We seek, among 12 crystals of space group I4/mmm, a crystal whose maximum zone-centre phonon frequency without LO shift is 170 cm⁻¹ to within 20 cm⁻¹. Each candidate is calculated in turn using PBEsol in VASP 6.6.1.

The bulk modulus of each candidate is known from earlier calculations and is listed below.

\begin{tabular}{lr}
\hline
candidate & bulk modulus (GPa) \\
\hline
Sn4PbS5 & 61.2 \\
K5Sr2As3 & 20.4 \\
Hf3C2N & 268.6 \\
TiNb2N3 & 323.8 \\
Ti2MoN3 & 320.8 \\
SrAl4 & 57.6 \\
LaRu2As2 & 116.0 \\
LaAl4 & 74.6 \\
Al2Cu & 104.4 \\
Hf2N2O & 170.5 \\
CuAgSn & 89.2 \\
Mg6HgO7 & 143.1 \\
\hline
\end{tabular}

In earlier results for crystals of space group I4/mmm, crystals with a higher bulk modulus mostly have a higher maximum zone-centre phonon frequency without LO shift. This rule, which applies to crystals of space group I4/mmm, directs the search.

1. We begin with LaAl4 and obtain 380 cm⁻¹.
2. The result exceeds the target. We therefore choose K5Sr2As3, whose bulk modulus is lower (20.4 GPa), and obtain 156 cm⁻¹.

The condition is satisfied, and the search is complete after two runs.